Calculations with LDA in VASP 6.6.1 are used to find the biaxial strain in the (11-20) plane that brings the band gap of MgZn4CdS6 (R3m) to 1.562 eV, within 0.006 eV. Calculations can be done at -1, -0.5, 0, +0.5 and +1 % and at no other setting.

The first value, obtained at 0 %, is 1.612 eV. The value is too high. Since a single run does not show the direction, a second one follows at +1 % and gives 1.511 eV.

The last two runs, joined by a straight line, point to about +0.50 %. At +0.5 %, the nearest setting available, the result is 1.563 eV. With this value the target of 1.562 eV is met, and no further run is needed.